The task is to find which of 10 crystals of space group Pm-3m has a density of 3.92 g/cm³, within 0.30 g/cm³. The density is calculated one candidate at a time with PBE in the unnamed code.

For each candidate, the mean atomic mass is already known, as listed below.

| candidate | mean atomic mass (u) |
|---|---|
| Na | 23 |
| Fe3PdC | 57 |
| Ti3Au4 | 133 |
| Mg3CdSe4 | 63 |
| Cr | 52 |
| TaAl3O | 56 |
| Al3Sn2H3 | 40 |
| LiW3N3 | 86 |
| Ge4P3 | 55 |
| AlO | 21 |

Among crystals of space group Pm-3m, a higher mean atomic mass has mostly gone with a higher density in earlier results. I used that to guide the choice.

For the first run I took TaAl3O, and the result is 6.70 g/cm³. This is more than the target, which points toward a lower mean atomic mass. Al3Sn2H3, with 40 u, gives 3.74 g/cm³. This crystal is the answer, since its result is within the tolerance of the target.